Among 10 crystals that contain antimony, I look for one whose effective hole mass is 0.287 mₑ within 0.008 mₑ. Each candidate gets its own r2SCAN calculation in VASP 6.6.1.

Earlier calculations provide the band gap for all candidates, as follows.

```
candidate      structure  band gap (eV)
Al3Ga2In2Sb7       I-4m2            0.8
Al3Ga3SbAs5           Cm            0.9
Al3Ga2Sb5            R3m            0.9
Al2In3Sb5             C2            0.8
CaLiSb            P4/nmm            1.2
AlIn4Sb5             R3m            0.3
AlGa3SbP3           Pmm2            1.0
Al2GaInSbP3           P1            1.1
GaCdSbSe             R3m            0.6
Al8Ga2SbAs5P4         C2            1.5
```

The choice follows what earlier results show for crystals that contain antimony, namely that the effective hole mass tends to rise with the band gap.

The first candidate is Al3Ga2In2Sb7, with an effective hole mass of 0.116 mₑ. The result is below the target. Next is Al8Ga2SbAs5P4, with a larger band gap of 1.5 eV, which gives 0.286 mₑ. The search ends with Al8Ga2SbAs5P4, which gives 0.286 mₑ. I needed two runs.